## Searching crystals of space group I4/mmm that contain hydrogen for a given elastic constant C11

Question: which of 8 crystals of space group I4/mmm that contain hydrogen has an elastic constant C11 of 159.3 GPa, within 3.0 GPa? Elastic constant C11 was calculated one candidate at a time with PET-OMAD-S in UPET.

Earlier calculations give the following formation energies for the candidates:

| candidate | formation energy (eV/atom) |
|---|---|
| Ca2HgH6 | −0.26 |
| Sr2HgH6 | −0.31 |
| Ca2CdH6 | −0.31 |
| Ba2HgH6 | −0.33 |
| Li2PdH4 | −0.35 |
| Zr3TiH8 | −0.64 |
| Hf3TiH8 | −0.58 |
| Ca2ZnH6 | −0.40 |

Among crystals of space group I4/mmm that contain hydrogen, a higher formation energy has mostly gone with a lower elastic constant C11 in earlier results, so the search uses that.

Starting with Li2PdH4, the elastic constant C11 comes out as 94.6 GPa.

Below target, so the next candidate has a lower formation energy: Zr3TiH8 at −0.64 eV/atom. It gives 156.5 GPa.

This crystal meets the target within the tolerance. Total: two runs.